The task is to find the biaxial strain in the (0001) plane at which the density of Cd4TeSe2S (P3m1) reaches 5.59 g/cm³, within 0.01 g/cm³. Each run is a PBEsol calculation in Quantum ESPRESSO. The workflow accepts -2, -1, 0, +1 and +2 % as settings and no others.

A first calculation at −2 % gives 5.65 g/cm³. 0 % is chosen next because the value is too high and stretching a crystal usually lowers its density. The calculation returns 5.53 g/cm³. The last two runs define a straight line that meets the target at about −1.0 %. The nearest possible setting, −1 %, yields 5.59 g/cm³. The target of 5.59 g/cm³ is met within the tolerance after three runs.